This search looks for the strain along [110] under uniaxial stress that brings the mean nearest-neighbour distance of TaP (I4_1md) to 2.5220 Å within 0.0002 Å. All runs use OFR2 in VASP. Runs are possible only at the following settings: -0.8, 0, +0.8 and +1.6 %.

The search begins at 0 %, which gives 2.5198 Å. The value so far is too low. Because stretching a crystal usually moves its atoms apart, the next run uses +1.6 %, which gives 2.5226 Å. The target lies between the results at 0 % and +1.6 %, so the next run is at +0.8 %, in between. It gives 2.5217 Å. Neither +0.8 % nor +1.6 % is close enough, although these neighbouring settings give results on either side of 2.5220 Å. Of the two, +0.8 % is closer, at 2.5217 Å. A linear estimate between them reaches the target at roughly +1.07 %.